# Selecting among crystals that contain gallium by their volumes per atom

This search targets a volume per atom of 16.79 Å³ (within 0.60 Å³) among 14 crystals that contain gallium. I calculate candidates one by one with PBEsol in the unnamed plane-wave code. I use the known mean atomic mass of the candidates, given below, to guide the search.

```
candidate     structure  mean atomic mass (u)
MgAlGaO4           Imma                    26
GaAl3N4             R3m                    26
Sc4GaPt3           R-3m                   104
Zn3Ga2             R-3m                    67
GaIn3As3P          Amm2                    84
Sc4Ga2Ge3O15         Cc                    32
Ga4CN2O           I-42m                    42
Ga4As2PN            R3m                    59
AlGaBiP            P3m1                    84
AlGa2InSbAs3         Cm                    78
GaAlN2             R-3m                    31
GaIn3P4            Pmm2                    67
Sc4GaN5            I4/m                    32
BaZnGaPt            R3m                   117
```

Among crystals that contain gallium, a higher mean atomic mass has mostly gone with a larger volume per atom in earlier results, and I rely on this to choose among the candidates. A first calculation for Sc4Ga2Ge3O15 yields 12.10 Å³. The result falls short of the target. I therefore choose Ga4CN2O, whose mean atomic mass is higher at 42 u, and obtain 11.75 Å³. The result for Ga4CN2O moved away from the target, against the rule of thumb, so the mean atomic mass is not all that matters. With the result below the target, I move to Zn3Ga2, whose mean atomic mass of 67 u is higher. The calculation gives 16.41 Å³. This crystal matches the target of 16.79 Å³ within the tolerance, so it is the one I was looking for. The search took three runs.